Finding the biaxial strain in the (0001) plane that gives Zn7Te5Se2 (R3m) the mean nearest-neighbour distance I want

Which biaxial strain in the (0001) plane brings the mean nearest-neighbour distance of Zn7Te5Se2 (R3m) to 2.5912 Å, within 0.0010 Å, can be answered with PBE calculations in CP2K, and that is what was done here. Keep in mind that the available settings are limited to -2.4, -1.6, -0.8 and 0 %.

The first run, at 0 %, gives 2.5985 Å.

Because stretching a crystal usually moves its atoms apart, a result that is too high points toward -0.8 %. Running that setting gives 2.5908 Å.

This is close enough to the target of 2.5912 Å, and the search ends after two runs.